The aim is to identify which of 12 crystals that contain gallium has a band gap of 1.2 eV, within 0.1 eV. The band gap is calculated for one candidate at a time, using PBEsol in Quantum ESPRESSO 7.5.

The following table gives the formation energy of each candidate, taken from previous calculations.

```
candidate      structure  formation energy (eV/atom)
Ga2In4As3N3         P3m1                       0.031
NaGaSi2O6           C2/c                      -2.538
Al4GaIn5As6P4         Pm                      -0.300
Ga5As2P3           I-4m2                      -0.360
GaCd2AuO4           Aem2                      -0.925
GaAlP2             I-42d                      -0.489
YAlGaN3               Cc                      -1.233
GaInO3          P6_3/mmc                      -1.786
Ga7SbAs5P            R3m                      -0.276
TaGaO2              R-3m                      -1.751
Ga4P3F3               Cm                      -1.205
Ga2InP3               R3                      -0.311
```

Earlier results for crystals that contain gallium show that those with a higher formation energy mostly have a smaller band gap. This relation is used to guide the choice of candidates.

The search begins with Ga2InP3. Its band gap is calculated to be 0.9 eV.

This is too low, so a crystal with a lower formation energy is chosen next: GaAlP2, with a formation energy of -0.489 eV/atom. It gives 1.5 eV.

A straight line through the last two results places the target at a formation energy of about -0.400 eV/atom. Of the remaining candidates, Ga5As2P3 comes closest, at -0.360 eV/atom, and gives 1.2 eV.

This crystal meets the criterion, and no further candidates need to be examined.